We search 11 crystals of space group P-4m2 for one with a minimum direct gap of 0.793 eV, within 0.070 eV, and calculate each candidate in turn with SCAN in GPAW. Earlier calculations give the mean nearest-neighbour distance for every candidate, as the following table shows.

```
candidate  mean nearest-neighbour distance (Å)
Ga2SbP                                  2.4685
Cd2TeSe                                 2.7046
LuNbO4                                  2.0607
B2SbAs                                  2.1427
Si3Ge                                   2.3674
YNbO4                                   2.0785
GaAlP2                                  2.3668
KTiCuN2                                 2.1719
Si3Sn                                   2.4335
NaTiCuN2                                2.1137
Ga2AsP                                  2.4007
```

We choose candidates using a trend from earlier results for crystals of space group P-4m2: where the mean nearest-neighbour distance is larger, the minimum direct gap is mostly smaller. Our first calculation, for KTiCuN2, yields 1.529 eV. We need a lower result, so we take GaAlP2, with a larger mean nearest-neighbour distance of 2.3668 Å. The calculation gives 2.011 eV. The result for GaAlP2 runs against the rule of thumb, so other factors besides the mean nearest-neighbour distance play a part. Since the value is too high, we try Cd2TeSe, which has a larger mean nearest-neighbour distance (2.7046 Å). It gives 0.814 eV. That makes this crystal the one we want, and we stop here.